Finding the share of In replaced by Al that gives In8Sb7As (Fmm2) a set lattice parameter b

The task: find the share of In replaced by Al that gives In8Sb7As (Fmm2) a lattice parameter b of 17.30 Å, within 0.04 Å. We calculate with PBEsol in VASP 6.6.1. We restrict the search to the settings we can compute, which are 0, 25, 50, 87.5 and 100 %.

We start at 87.5 %. The result is 17.39 Å. The result lies too high. A single run cannot show the trend. We test 25 % and get 18.02 Å. Fit a straight line to the last two points. It predicts the target at about 96 %. At 100 %, the nearest setting, we obtain 17.28 Å. The result is within the tolerance, so no further run is needed.